## The share of C replaced by H that gives TaNb3C4 (C2/m) a chosen lattice parameter a

This entry finds the share of C replaced by H at which the lattice parameter a of TaNb3C4 (C2/m) reaches 10.4359 Å, within 0.0040 Å. Calculations with PET-MAD-S 1.6 in UPET supply each value. Runs are possible at 0, 6.25, 12.5 and 25 % only.

The initial setting is 0 %, and the result is 10.5273 Å.
The first result, from a setting at the end of the range, lies above the target. The remaining settings all lie on one side, and the search picks 12.5 % from them. This run returns 10.4675 Å.
A linear estimate from the last two runs puts the target near 19.1 %. The run at 25 %, the closest setting available, gives 10.4377 Å.
The value falls within the tolerance of the target, which ends the search.